Finding the pressure that gives MgS (P6_3mc) a target minimum direct gap

For MgS (P6_3mc), we search for the pressure that gives a minimum direct gap of 3.767 eV within 0.020 eV, using PBE in SIESTA 5.4.2. Runs exist only at the following settings: 0, 1.5, 3, 4.5 and 6 GPa.

The search begins at 0 GPa, which gives 3.328 eV. The search opens at the extreme setting, and the result falls short of the target. Settings on one side are all that is left, and the next run, at 1.5 GPa, yields 3.454 eV. That step points the right way but falls short, so we go further, to 3 GPa, which yields 3.568 eV. A straight line through the last two runs reaches the target at about 5.6 GPa. The nearest available setting is 6 GPa, which gives 3.771 eV. The target, 3.767 eV, is reached within the tolerance, and the search stops.